The goal is the strain along [100] under uniaxial stress that brings the uniaxial stress of Sn4SeS7 (Pm) to 1.5 GPa, with a tolerance of 0.3 GPa. The runs use PBE+D3(BJ) in VASP 6.6.1. Only the settings -3, -1.5, +1.5 and +3 % are available for runs.

We start at -3 % and obtain -3.5 GPa. The value so far is too low. Since more stretching needs more tensile stress, the search moves to +1.5 %, which gives 1.6 GPa. The result matches the target of 1.5 GPa within the tolerance, and the search stops after two runs. An interpolation between the runs places a value of exactly 1.5 GPa near +1.41 %.